This search varies the share of Ca replaced by Pb for CaF2 (fluorite). The target volume per atom is 13.4 Å³, within 0.2 Å³. Each run is a calculation with PBEsol in the unnamed code. Only the settings 0, 25, 50, 75 and 100 % can be computed.

Run 1 is at 25 %. It gives 14.2 Å³. The result lies above the target. A second run at 75 % is needed to find the direction. It gives 16.1 Å³. From the last two runs, a straight line puts the target at about 4 %. At 0 %, the closest setting, the run gives 13.3 Å³. The target 13.4 Å³ is met within the tolerance. The search ends here.